Locating a prescribed maximum atomic spin moment within crystals that contain europium

This search runs through 10 crystals that contain europium one at a time, calculating the maximum atomic spin moment with PBE+U in VASP 6.6.1, until one gives 6.70 μB within 0.01 μB.

Earlier calculations give the volume per atom of each candidate:

\begin{tabular}{lrr}
\hline
candidate & structure & volume per atom (Å³) \\
\hline
KNa3EuSn6 & P6\_3/mmc & 31.6 \\
Eu5Ir3Pb2 & I2\_13 & 28.2 \\
EuAl6Cu6 & C2/m & 15.1 \\
BaEu2Cu4Si16 & I4/mmm & 18.0 \\
Eu3Pd4Si2Ge2 & Immm & 21.5 \\
Eu2LuNi2P3 & Cmcm & 19.1 \\
Eu6Mg23C & Fm-3m & 26.5 \\
EuZn2Sn2 & P4/nmm & 24.9 \\
Eu5Ge3B & P6\_3/mcm & 28.2 \\
Eu2Ni3Ge2 & Pmma & 19.4 \\
\hline
\end{tabular}

The choice of the next candidate follows a trend from earlier results for crystals that contain europium: where the volume per atom is larger, the maximum atomic spin moment is mostly larger as well. For Eu5Ir3Pb2, the first candidate, the maximum atomic spin moment is 6.77 μB. The result exceeds the target. Next comes EuAl6Cu6, whose volume per atom is smaller at 15.1 Å³. Result: 6.68 μB. By a linear estimate, the target corresponds to a volume per atom of about 18.0 Å³. Among the remaining crystals, BaEu2Cu4Si16 at 18.0 Å³ is closest. It gives 6.71 μB. BaEu2Cu4Si16 meets the target of 6.70 μB with 6.71 μB, after three runs.